Calculations with r2SCAN in the unnamed plane-wave code are used to locate the share of Al replaced by Na at which the distance to the site's neighbours of Al2Cu (I4/mcm) equals 3.035 Å to within 0.006 Å. Runs are available only at 0, 3.12, 6.25 and 25 %.

We begin at 0 % and obtain 2.911 Å. The starting run, at the edge of the range, returned a value below the target. This leaves settings on a single side. The run with 3.12 % follows and yields 3.004 Å.

Moving on in the same direction to 6.25 % gives 3.016 Å. The step helped but did not suffice. At 25 %, further along, the result is 3.036 Å. This is within the tolerance, and the search ends.

For reference, the runs are listed below in the order performed.

| share replaced (%) | mean distance to neighbours (Å) |
|---|---|
| 0 | 2.911 |
| 3.12 | 3.004 |
| 6.25 | 3.016 |
| 25 | 3.036 |